Screening crystals of space group P-43m that contain oxygen for a target bulk modulus

To find a crystal among 8 crystals of space group P-43m that contain oxygen whose bulk modulus equals 234.3 GPa within 2.0 GPa, we calculated the bulk modulus candidate by candidate using PBEsol in VASP.

For each candidate, the formation energy obtained in earlier calculations is given in the table below.

| candidate | formation energy (eV/atom) |
|---|---|
| Zr3GeO8 | -3.139 |
| Mg3CdO4 | -2.255 |
| Be4Te3O | -0.588 |
| Mg3ZnO4 | -2.384 |
| ZnCd3O4 | -1.118 |
| Be4Se3O | -1.060 |
| K4SnO4 | -1.361 |
| Zn3CdO4 | -1.343 |

Earlier results for crystals of space group P-43m that contain oxygen show that those with a higher formation energy mostly have a lower bulk modulus, and this trend guided the choice among the candidates. The first candidate, ZnCd3O4, gives a bulk modulus of 114.5 GPa. As the value lies below the target, the search continued with Zr3GeO8, which has a lower formation energy of -3.139 eV/atom and gives 233.6 GPa. This candidate is accordingly the crystal in question, which brought the search to an end.